## Choosing among point defects in crystals that contain germanium to match a set substitution energy

We want to find, among 8 point defects in crystals that contain germanium, one with a substitution energy of 3.08 eV, give or take 0.20 eV. Candidates are calculated one after another with PET-OMat-S+D3(BJ) in UPET 0.3.1.

Earlier calculations give the following changes in volume per atom for the candidates.

| candidate | crystal structure | defect | change in volume (%) |
|---|---|---|---|
| MgGa2GeN4 | Pmm2 | In-doped, +2% biaxial strain in the (001) plane, cell of 32 atoms | 2.07 |
| Mg2HfGeO6 | R3 | Bi-doped, cell of 40 atoms | 1.42 |
| SiGe5N8 | Pm | C-doped, cell of 28 atoms | 1.10 |
| ZrGeTe | P4/nmm | Br-doped, cell of 24 atoms | -0.21 |
| Si3GeO8 | Cmmm | Al-doped, cell of 48 atoms | 0.04 |
| Si3Ge3N8 | Cc | S-doped, cell of 28 atoms | 4.31 |
| Ge3N4 | P6_3/m | Al-doped, cell of 28 atoms | 0.21 |
| GeSiC2 | P-6m2 | Ga-doped, cell of 36 atoms | -0.25 |

Among point defects in crystals that contain germanium, a larger change in volume per atom has mostly gone with a higher substitution energy in earlier results. We use this to choose the next candidate. Starting with In-doped MgGa2GeN4, the result is 1.80 eV. This is below the target, so we move to a crystal with a larger change in volume per atom, namely S-doped Si3Ge3N8 (4.31 %), which gives 3.01 eV. The result meets the target of 3.08 eV, so this is the crystal we wanted.